Among 9 crystals that contain gallium, one with an effective electron mass of 0.384 mₑ, within 0.010 mₑ, is sought. Each candidate gets a separate PBE+D3(BJ) calculation in CP2K. The crystal structures were relaxed beforehand with PBEsol. For each candidate, the minimum direct gap from earlier calculations is as follows:

\begin{tabular}{lrr}
\hline
candidate & structure & minimum direct gap (eV) \\
\hline
Al3GaO6 & R3 & 4.9 \\
Al2GaIn2Sb5 & Cm & 0.4 \\
Ga5As3P2 & R3m & 0.9 \\
AlGaInP3 & Cm & 1.7 \\
Al3GaO6 & Cm & 4.1 \\
AlGaAsP & Pmc2\_1 & 1.3 \\
AlGaO3 & Cm & 3.3 \\
AlGaInN3 & P3m1 & 0.8 \\
AlGaIn4P6 & Cm & 1.0 \\
\hline
\end{tabular}

In earlier results for crystals that contain gallium, those with a larger minimum direct gap mostly have a larger effective electron mass. The choice of candidate follows this trend.

First calculated is Al3GaO6 (Cm): 0.367 mₑ. Since the result lies below the target, Al3GaO6 (R3) comes next, with a larger minimum direct gap of 4.9 eV. Its value is 0.378 mₑ. With this result, the crystal sought is found after two runs.